The aim is to find the biaxial strain in the (0001) plane at which SiGe (P-6m2) reaches a Poisson's ratio of 0.1894, to within 0.0020. We use PBEsol calculations, run in Quantum ESPRESSO. The workflow supports runs at 0, +1.2, +2.4 and +3.6 % and at no other settings.

We start at +3.6 %, which gives 0.1758. A first run at the outermost setting gave a value that was too low. The only way to go from there is toward the other end, so we tried +1.2 % next and got 0.2036.

A straight line through the last two runs reaches the target at about +2.4 %. The nearest available setting is +2.4 %, which gives 0.1886. That is within the tolerance, so the search stops here.